The goal is an electron–phonon coupling constant of 0.27 for Ti2Ag (I4/mmm), within 0.01. We vary the biaxial strain in the (001) plane and calculate each setting with PBEsol in the unnamed code. We pick the answer from -1.5, 0, +1.5 and +3 %, because those are the only settings we can run.

At 0 %, the first calculation yields 0.34.

The value is too high. With only one run we cannot tell the direction, so a second run at +1.5 % follows and gives 0.27.

This lies within the tolerance, so the search stops here after two runs.